**The biaxial strain in the (110) plane that gives HfO2 (P4_2/nmc) a chosen density**

The task is to find a biaxial strain in the (110) plane for HfO2 (P4_2/nmc). At that biaxial strain in the (110) plane, the density should be 10.774 g/cm³, within 0.030 g/cm³. Calculations with CHGNet 0.3.0+D3(BJ) in the chgnet package answer this. The settings at which a calculation may be performed are restricted to -2, -1, 0, +1 and +2 %.

A first calculation at 0 % gives 10.456 g/cm³. So far the result was too low. It is known that stretching a crystal usually lowers its density. That pointed to -2 % as the next setting. The run gave 10.795 g/cm³. This is within the tolerance. The search ends here.